Screening crystals that contain oxygen by bulk modulus

Which of these 9 crystals that contain oxygen has a bulk modulus of 227 GPa, within 7 GPa? I calculate the bulk modulus one candidate at a time, with MACE-MPA-0 in MACE.

I start from the volumes per atom calculated earlier for each candidate.

```
candidate   structure  volume per atom (Å³)
IrRuO4         P2_1/c                 10.11
LaHO             Fddd                 17.20
Hf2InTlO6        Amm2                 20.61
BaSr2Ta3O9       Cmmm                 13.63
BaSrAs4O12       P2/m                 13.56
Zr2TiSiO8       I-4m2                 12.07
HfSiO4           Cmmm                 10.19
Si2GeSnO8        Cmmm                  9.54
SiGeS2O2           C2                 19.29
```

My choice follows earlier results for crystals that contain oxygen, in which the bulk modulus is mostly lower where the volume per atom is larger.

Starting with Zr2TiSiO8: 194 GPa. Below target. The next choice is HfSiO4, with a smaller volume per atom of 10.19 Å³, giving 230 GPa. That is the crystal sought. I needed two runs to find it.